**On the density of crystals that contain tellurium and the choice of a crystal with a set value**

To find which of 10 crystals that contain tellurium reaches a density of 5.512 g/cm³ to within 0.090 g/cm³, candidates were calculated in turn using SevenNet-0+D3(BJ) as implemented in SevenNet 0.13.0. The mean atomic mass of each candidate is already known and is listed in the following table.

```
candidate	mean atomic mass (u)
Sc2Sb2Te3Se3 (Cm)	95.31
Al3Tl3TeSe5 (Cm)	101.38
MgCdHg2Te4 (Pm)	131.04
Sb4Te2Se3S (Cm)	101.12
Bi2Te2Se (R-3m)	150.43
Y2Te2O (P-6m2)	89.80
Bi2Te3 (R3m)	160.15
ZnCdTeSe (R3m)	96.09
W2Te2SeS (P3m1)	122.32
In2Te3 (Cm)	122.49
```

In earlier results for crystals that contain tellurium, the mean atomic mass and the density mostly rise together, and this relation guided which candidate came next. Starting with W2Te2SeS, the calculation gives a density of 9.447 g/cm³. As the value is above the target, Y2Te2O is chosen next for its lower mean atomic mass of 89.80 u, and it gives 5.518 g/cm³. Its result meets the target of 5.512 g/cm³ within the tolerance, which identifies it as the crystal sought.